### Search among crystals that contain selenium for a set maximum zone-centre phonon frequency without LO shift

Task: find which of 13 crystals that contain selenium has a maximum zone-centre phonon frequency without LO shift of 246.6 cm⁻¹, within 6.0 cm⁻¹. The maximum zone-centre phonon frequency without LO shift is calculated for one candidate at a time, with rVV10 in the unnamed plane-wave code. From earlier calculations, the mean nearest-neighbour distance of every candidate is known. It is listed below.

```
candidate    structure  mean nearest-neighbour distance (Å)
GePbSe3           P3m1                                2.796
Sb4Te4SeS         P2/m                                3.018
GeSb2Te3Se         R3m                                2.972
CdCoSe2          P-4m2                                2.639
TiSe2              R3m                                2.603
NiSe2        CdI2 type                                2.434
TaSe5             Cmcm                                2.581
GaAgSeS          P-6m2                                2.452
ScGe2SbSe5        P3m1                                2.775
PbAs2Te2Se2       R-3m                                2.918
H3Se2C4NO          P-1                                1.334
Pt2SeS3           P3m1                                2.463
GaSe          P6_3/mmc                                2.496
```

In earlier results for crystals that contain selenium, mean nearest-neighbour distance and maximum zone-centre phonon frequency without LO shift mostly move in opposite directions. A larger mean nearest-neighbour distance points to a lower maximum zone-centre phonon frequency without LO shift. The next candidate is picked on that basis. We start with GePbSe3. Result: 197.1 cm⁻¹. Too low, so we look for a smaller mean nearest-neighbour distance. ScGe2SbSe5 has 2.775 Å. It gives 249.5 cm⁻¹. That matches the target of 246.6 cm⁻¹. This is the crystal sought.